Which of 11 films with (001) faces that contain indium has a surface energy of 0.4 J/m², within 0.1 J/m²? The surface energy is calculated with PET-MAD-S 1.6 in UPET, one candidate at a time.

Values of mean nearest-neighbour distance for the candidates are known from earlier calculations and are given in the following table.

```
candidate       crystal structure    film  mean nearest-neighbour distance (Å)
InN(001)                rock salt  11.6 Å                               2.3104
Sc2InN3(001)                 Immm   4.8 Å                               2.2327
YInN2(001)               I4_1/amd   4.6 Å                               2.2733
GaInO3(001)                  C2/m  11.8 Å                               1.8882
Ca3In2As4(001)               Pnnm   6.5 Å                               2.7433
GaInS3(001)                  C2/m  14.0 Å                               2.3455
InCl(001)                    Cmcm   6.7 Å                               2.7810
AlIn6(001)                   C2/m   9.4 Å                               3.0787
In2MoO6(001)             P4_2/mnm  14.4 Å                               1.9595
In(001)                    I4/mmm   6.9 Å                               3.3022
InAu3Sb2(001)              I4/mmm   8.6 Å                               2.7723
```

The selection was guided by earlier results for films with (001) faces that contain indium, according to which those with a larger mean nearest-neighbour distance mostly have a lower surface energy.

Starting with YInN2(001), a surface energy of 1.1 J/m² is obtained. To bring the value down, Ca3In2As4(001) is calculated (mean nearest-neighbour distance 2.7433 Å, larger): 0.9 J/m². Above target, hence a candidate with a larger mean nearest-neighbour distance: AlIn6(001) (mean nearest-neighbour distance 3.0787 Å) gives 0.4 J/m². This crystal is the one sought, and the search ends here.